Among 11 films that contain nitrogen, which one has an ionisation energy of 5.811 eV, within 0.100 eV? We calculate the ionisation energy one candidate at a time with LDA in CP2K. Each candidate's mean nearest-neighbour distance is already known from earlier calculations, and the table below lists them:

```
candidate            crystal structure                    film  mean nearest-neighbour distance (Å)
Y2Al4Ga3N9(010)                      –  14 Å, Y at the surface                                 1.92
Al5Ga3In2N10(11-20)                  –  8 Å, In at the surface                                 1.87
Si15P2N18(0001)                      –   7 Å, P at the surface                                 1.70
Sc2Al5Ga3N10(11-20)                  –  8 Å, Sc at the surface                                 1.87
B3AsN2(100)                       Imm2                   4.3 Å                                 1.59
YN(001)                              –   7 Å, Y at the surface                                 2.32
Ga3AsN2(110)                    Cmc2_1                  10.3 Å                                 2.00
GaIn2N3(100)                    Cmc2_1                  10.4 Å                                 1.99
Ge3N4(0001)                     P6_3/m                   7.7 Å                                 1.77
AlN(10-10)                    wurtzite                  10.8 Å                                 1.82
Al2PN(11-20)                      P3m1                   6.9 Å                                 1.95
```

We lean on earlier results for films that contain nitrogen here, which show that those with a larger mean nearest-neighbour distance mostly have a lower ionisation energy.

First up is Ge3N4(0001), which gives 6.071 eV.

We're above the target, so we pick Al5Ga3In2N10(11-20), whose mean nearest-neighbour distance of 1.87 Å is larger. That gives 5.517 eV.

Drawing a straight line through the last two points, the target should sit near a mean nearest-neighbour distance of 1.82 Å. The closest remaining candidate is AlN(10-10), at 1.82 Å, which gives 5.875 eV.

So the search stops here, since this crystal is the one we were after, found after three runs.